# Search for a target maximum zone-centre phonon frequency without LO shift among crystals that contain sulfur

The aim is to find, among 12 crystals that contain sulfur, one with a maximum zone-centre phonon frequency without LO shift of 373 cm⁻¹ to within 6 cm⁻¹. Candidates are calculated one after another using PBEsol in GPAW 26.7.0. The following table lists the mean nearest-neighbour distance of each candidate, known from earlier calculations.

```
candidate,structure,mean nearest-neighbour distance (Å)
ZnPb2SeS2,P3m1,2.778
Ga2Cu2TeS3,C2,2.324
Sr4SeS3,Pm-3m,3.019
Mg3TeSeS,Imm2,2.559
LiAuS,P6_3/mmc,2.605
LiInSeS,I2_12_12_1,2.470
BaTiSO2,P4/mmm,2.279
Mg2HgSe2S,I-4m2,2.532
Cd2SeS,R-3m,2.736
KNa2PS4,I-42m,2.382
Cd3HgTe3S,Pm,2.663
Zn2TeS,R3m,2.397
```

Among crystals that contain sulfur, a larger mean nearest-neighbour distance has mostly gone with a lower maximum zone-centre phonon frequency without LO shift in earlier results. The choice of candidate follows this. The search starts with Zn2TeS, whose maximum zone-centre phonon frequency without LO shift is found to be 300 cm⁻¹. Too low a result leads to BaTiSO2, a candidate with a smaller mean nearest-neighbour distance (2.279 Å). The calculation gives 374 cm⁻¹. With this value inside the tolerance, the search is complete after two runs.